## What share of Te replaced by S gives Zn4Te3Se (P-43m) the shear modulus we want?

We want the share of Te replaced by S at which Zn4Te3Se (P-43m) has a shear modulus of 27.0 GPa, to within 0.4 GPa, and we find it with PBEsol calculations in VASP. Runs are possible at 0, 33.3, 66.7 and 100 %, and at no other settings.

At 0 %, the first calculation comes out at 24.6 GPa. The opening run sat at one end of the range of settings, and its value was too low. With only one direction left to explore, we move to 66.7 %, which produces 29.1 GPa. On a straight line through the last two points, the target sits at about 36 %. The closest setting available is 33.3 %, with a result of 27.2 GPa. With this result inside the tolerance, the search is complete after three runs.